Finding the pressure that gives ZnCdSeS (Pmm2) the wanted lattice parameter a

We look for the pressure that gives ZnCdSeS (Pmm2) a lattice parameter a of 4.0429 Å, within 0.0010 Å, using Stillinger-Weber calculations in LAMMPS. The settings that can be run are 0, 0.5, 1 and 1.5 GPa, and nothing in between.

A first calculation at 0 GPa yields 4.0623 Å. So far the result is too high, and it is known that pressure usually shortens the lattice parameters. The search therefore continues with 1 GPa and obtains 4.0429 Å. This result lies within the tolerance, and the search ends here.